## Target density: a search over crystals that contain oxygen

We search 9 crystals that contain oxygen for a density of 6.56 g/cm³, within 0.10 g/cm³. Each candidate is calculated in turn with SevenNet-0 in SevenNet.

The mean atomic mass of each candidate is already known. It is listed below.

| candidate | structure | mean atomic mass (u) |
|---|---|---|
| GaInCuAgO4 | P3m1 | 52.5 |
| HfTaO4 | P2_1/c | 70.6 |
| Zr2CO | P4/mmm | 52.6 |
| Y2AlInO6 | R3 | 41.6 |
| BaZrO3 | I4/mcm | 55.3 |
| Ba2NaOsO6 | Fm-3m | 58.4 |
| Mg2HfSnO6 | R3 | 44.2 |
| LuYAl2O6 | R32 | 41.4 |
| Hf2TiO6 | I4/mmm | 55.6 |

The choice is guided by earlier results for crystals that contain oxygen. In these, the density is mostly higher where the mean atomic mass is higher.

A first calculation on Mg2HfSnO6 gives 6.30 g/cm³. The result falls short of the target. We move to GaInCuAgO4, with a higher mean atomic mass of 52.5 u, and get 6.52 g/cm³. This is the crystal sought. The search ends after two runs.